On the biaxial strain in the (0001) plane required for a prescribed volume per atom of ZnGeN2 (R3m)

For ZnGeN2 (R3m), the biaxial strain in the (0001) plane is sought that yields a volume per atom of 11.24 Å³, with a tolerance of 0.03 Å³. Answers are obtained from PET-OMAD-S calculations carried out with UPET. The available runs are restricted to settings of -1.6, -0.8, 0, +0.8 and +1.6 %.

A first calculation is made at +0.8 %, giving 11.63 Å³. The current value is too high. As stretching a crystal usually gives it more volume, the appropriate next setting is -0.8 %, for which the calculation returned 11.36 Å³.

A straight line through the last two runs reaches the target at approximately -1.51 %. The nearest available setting, -1.6 %, gives 11.23 Å³. This value lies within the tolerance, and the search therefore ends after three runs.